The aim is to find, among 11 crystals that contain aluminium, one with a band gap of 2.7 eV to within 0.1 eV. I compute the band gap for one candidate at a time using r2SCAN in VASP 6.6.1.

I start from the formation energy values of the candidates, known from earlier calculations and collected in the following table.

```
candidate       structure  formation energy (eV/atom)
Al3GaSb4               Pm                     −0.2381
AlMo3               Fm-3m                     −0.0146
Al4In2WO12             P1                     −2.6238
Al2B3Sb5             Imm2                      0.2213
Li2AlInSe4            I-4                     −1.1604
AlInSe3               R-3                     −0.7810
Al2Ga3InSb4As2         C2                      0.0617
Ta2Al5Ag           P4/mmm                     −0.1137
Al8NiAg7            Pm-3m                     −0.0041
Al3As2N            Cmc2_1                     −0.8281
MgZnAl4O8              Cm                     −2.9708
```

In earlier results for crystals that contain aluminium, candidates with a higher formation energy mostly showed a smaller band gap. I choose the next candidate accordingly.

I begin with Al8NiAg7 and find a band gap of 0.0 eV.

The value lies below the target, so I select Al4In2WO12, with a lower formation energy of −2.6238 eV/atom. I find 3.2 eV.

The value lies above the target, so I select Li2AlInSe4, with a higher formation energy of −1.1604 eV/atom. I find 2.7 eV.

This crystal is the one sought, as its value is close enough to 2.7 eV to meet the tolerance.